**Dependence of the change in volume per atom of Al2GaAs2P (P3m1) on pressure**

This section determines the pressure at which the change in volume per atom of Al2GaAs2P (P3m1) equals -6.6 % to within 0.2 %, using PBEsol calculations in SIESTA 5.4.2. Calculations can be carried out only at 1.5, 3, 4.5 and 6 GPa.

The first run, at 1.5 GPa, gives -1.9 %. The search began at an extreme of the available settings. The value obtained there was too high, which leaves only settings on one side. Of these, 4.5 GPa is taken next and gives -5.2 %.

Linear estimation from the last two results places the target near 5.8 GPa. The closest setting available is 6 GPa, where the value is -6.7 %. With this result inside the tolerance, the search ends.